The goal is a density of 4.65 g/cm³ for Sn2SeS3 (P3m1), within 0.02 g/cm³. We change the biaxial strain in the (11-20) plane and calculate the density with PBE+D3(BJ), using VASP 6.6.1. Only the settings -3, -1.5, 0, +1.5 and +3 % can be used for the runs.

The search starts at 0 %, with a result of 4.88 g/cm³. With +1.5 % we get 4.76 g/cm³. We chose this setting because the last value was too high and stretching a crystal usually lowers its density. A linear estimate from the last two runs gives about +2.9 %. The nearest setting available is +3 %. There we get 4.64 g/cm³. This lies within the tolerance. The search took three runs.

The table below lists all runs in the order in which they were made.

| strain (%) | density (g/cm³) |
|---|---|
| 0 | 4.88 |
| 1.5 | 4.76 |
| 3 | 4.64 |